To find the strain along [100] under uniaxial stress that brings the band gap of Si2GeSnO8 (Cmm2) to 2.30 eV (within 0.01 eV), a series of PBEsol calculations was run in ABINIT 10.8.3. Only the following settings can be checked: 0, +1.2, +2.4 and +3.6 %.

At +3.6 %, the starting point, the result is 2.20 eV. Run one was made at the end of the range and returned too low a value. That leaves settings on one side only. +2.4 % comes next and gives 2.27 eV. The trend is right but the step was too small, so 0 % was tried next, giving 2.42 eV. With the target bracketed by 0 % and +2.4 %, +1.2 % was chosen next and gives 2.34 eV. No available setting meets the target. Neighbours +1.2 % and +2.4 % bracket 2.30 eV, yet both miss the tolerance. Closest: +2.4 %, at 2.27 eV. Linear interpolation puts the target at about +1.9 %.